Using VASP 6.6.1 and PBE, the net spin moment per atom of 15 crystals that contain lead is calculated one candidate at a time until a value of 0.22 μB within 0.04 μB is found.

For each candidate, the density of states near the Fermi level has been obtained in earlier calculations. The values are as follows.

```
candidate,DOS within 0.2 eV of the Fermi level (states/eV per atom)
Ru2SnPbO6 (P4/mmm),0.525
VSnPbC (P3m1),0.804
CrCoIrPb (F-43m),0.706
Ba2RuPbO6 (C2/m),0.332
FeCoNiPb (F-43m),1.277
Fe2SnPbO6 (P4/mmm),0.404
LiTiPbH6 (F-43m),0.417
BaV2PbSe6 (P-6m2),0.784
Co2PbCO (Fmmm),0.479
ZnCo4Pb (P-6m2),1.613
VPbSeO2 (P4/mmm),0.373
VPbAsN (P3m1),0.508
ZrRuPb2O6 (P4/mmm),0.297
MnCoNiPb (F-43m),0.818
LaMnPb2 (I4/mmm),0.796
```

Among crystals that contain lead, a higher density of states near the Fermi level has mostly gone with a larger net spin moment per atom in earlier results. The choice of candidate is guided by this.

The first candidate is MnCoNiPb, with a calculated net spin moment per atom of 1.32 μB.

As the last value lies above the target, ZrRuPb2O6, with a lower density of states near the Fermi level of 0.297 states/eV per atom, follows. It yields 0.21 μB.

This crystal is therefore the one sought, and the search ends after two runs.